## Adjusting the pressure to set the density of CdNiO4 (Amm2)

Calculations at the vdW-DF-C09 level in SIESTA were used to locate the pressure at which CdNiO4 (Amm2) attains a density of 6.804 g/cm³, to within 0.030 g/cm³. Runs can be carried out only at 0, 5, 10 and 15 GPa, with no intermediate settings.

A first calculation at 0 GPa gives a value of 6.238 g/cm³. So far the value is too low. It is known that pressure raises the density, and the search therefore continues with 5 GPa, for which we obtain 6.439 g/cm³. A straight line through the last two runs reaches the target at about 14.1 GPa. The nearest available setting is 15 GPa, which gives 6.796 g/cm³. Since this is within the tolerance, the search is complete after three runs.